To find the strain along [110] under uniaxial stress at which the volume per atom of CdHgS2 (P-4m2) comes to 24.885 Å³ (within 0.020 Å³), I did a series of Stillinger-Weber calculations with LAMMPS 22 Jul 2025. For the setting itself, the options are limited to -2, -1, 0, +1 and +2 %.

The run at -2 % came first, with 24.808 Å³. With the current value too low, and given that stretching a crystal usually gives it more volume, the sensible next step was -1 %. It produced 24.895 Å³.

That was close enough, so the search ended after two runs. Exactly 24.885 Å³ should lie at about -1.11 %, interpolating between the runs.